A crystal with a chosen maximum zone-centre phonon frequency without LO shift from among crystals that contain ruthenium

Which of 17 crystals that contain ruthenium has a maximum zone-centre phonon frequency without LO shift of 403.05 cm⁻¹, within 10.00 cm⁻¹? We calculate the maximum zone-centre phonon frequency without LO shift one candidate at a time with PET-MAD-S 1.6 in UPET. The table below lists the mean nearest-neighbour distance for every candidate, taken from earlier calculations.

| candidate | structure | mean nearest-neighbour distance (Å) |
|---|---|---|
| TiTaNb5Ru7 | Amm2 | 2.660 |
| TiCu4Ru | F-43m | 2.497 |
| Pt3Ru7 | Amm2 | 2.669 |
| RuSi | P2_13 | 2.377 |
| ScRu | CsCl type | 2.767 |
| Zr2NbRuN4 | Cmmm | 2.222 |
| NbRu2 | I4/mmm | 2.656 |
| Ru3Mo5 | C2/m | 2.597 |
| Ru11W | R32 | 2.636 |
| Ru2SnSeS2 | Pc | 2.378 |
| Nb2Ru | I4/mmm | 2.777 |
| TiCuRu2 | P4/mmm | 2.607 |
| Ga4Ru3 | C2/m | 2.522 |
| ZrRuTe | half-Heusler | 2.727 |
| AlRu | P2_13 | 2.471 |
| Al4RuOs | C2/m | 2.592 |
| ZnPdRuPb | P4mm | 2.721 |

We are guided by a trend from earlier results for crystals that contain ruthenium: a larger mean nearest-neighbour distance mostly comes with a lower maximum zone-centre phonon frequency without LO shift.

The first candidate is Zr2NbRuN4, with a maximum zone-centre phonon frequency without LO shift of 562.96 cm⁻¹. To bring the value down, the search moves to a larger mean nearest-neighbour distance and takes AlRu (2.471 Å), which gives 398.55 cm⁻¹. With this result the crystal meets the target of 403.05 cm⁻¹, and we stop after two runs.